The target is a net spin moment per atom of 0.209 μB for NiIr4 (R-3m), with a tolerance of 0.010 μB. Runs with PBEsol in VASP are made at different values of the share of Ir replaced by Pt until it is met. The accessible settings are limited to 0, 37.5, 50, 87.5 and 100 %.

The search begins at 100 %, which yields 0.275 μB. The opening run, at an outermost setting, returned a value above the target. All remaining candidates lie on one side of it. The search continues with 50 %, which gives 0.044 μB.

Drawing a straight line through the two latest points places the target near 86 %. The run is made at 87.5 %, the nearest available setting, and gives 0.210 μB. With this value the target is reached within the tolerance. The search is complete.